Sought here is the biaxial strain in the (100) plane at which Al2InN3 (Cm) attains an in-plane stress of -4.9 GPa, within 0.5 GPa, as calculated with PBE in VASP. For this search, the permitted settings are -1.6, -0.8, +0.8 and +1.6 % and no others.

The first run, at +0.8 %, gives 2.4 GPa. Because more stretching needs more tensile stress, a value that is too high calls for a move toward -0.8 %. The run there gives -2.5 GPa. From a linear estimate through the last two runs, the target lies at about -1.58 %. The closest setting, -1.6 %, gives -5.0 GPa. Since the result falls within the tolerance of the target, the search ends.